The band gap of BN (R3m) is to reach 4.30 eV, within 0.04 eV, by a suitable choice of number of layers. Calculations with LDA in VASP 6.6.1 find it. The available settings are limited to 1, 2, 3 and 4 layers.

At 4 layers, the first run gives 3.89 eV.

Too low already at the end setting: this leaves only the settings on one side. Trying 2 layers next gives 4.31 eV. This lies within the tolerance, so the search ends after two runs.